Finding a crystal with a set Young's modulus among crystals that contain lead

Task: among 12 crystals that contain lead, find one with a Young's modulus of 101.0 GPa ± 5.0 GPa. Each candidate is calculated separately with PBEsol in VASP 6.6.1. Previous calculations provide the volume per atom for each candidate, shown in the table.

| candidate | structure | volume per atom (Å³) |
|---|---|---|
| HgPbS2 | P4/mmm | 22.973 |
| Sn3PbTe4 | Pm-3m | 31.606 |
| Pb4Se3S | Pm-3m | 27.824 |
| Pb6SeS5 | P-3m1 | 26.112 |
| La3PbC | Pm-3m | 27.589 |
| RuPbO3 | cubic perovskite | 12.130 |
| HgPb3Te4 | Pm-3m | 31.924 |
| HgPb2TeS2 | P3m1 | 30.112 |
| MgPbN2 | R-3m | 12.355 |
| TaNi2Pb | Heusler | 14.895 |
| SrPbSe2 | R-3m | 29.351 |
| Pb4TeSe3 | Pm-3m | 29.784 |

Earlier results for crystals that contain lead show that those with a larger volume per atom mostly have a lower Young's modulus. This guides the choice of candidates.

We start with SrPbSe2 and obtain 69.9 GPa.

Too low, so next comes a crystal with a smaller volume per atom: Pb6SeS5, at 26.112 Å³. It gives 82.2 GPa.

Linear estimate: volume per atom ≈ 21.161 Å³. Closest remaining candidate: HgPbS2, at 22.973 Å³. Result: 66.9 GPa.

Against the rule of thumb, the value for HgPbS2 is further from the target. The volume per atom is clearly not the whole story. Since that is too low, TaNi2Pb, with a smaller volume per atom of 14.895 Å³, is next. Result: 100.0 GPa.

This is the crystal that was looked for. Total: four runs.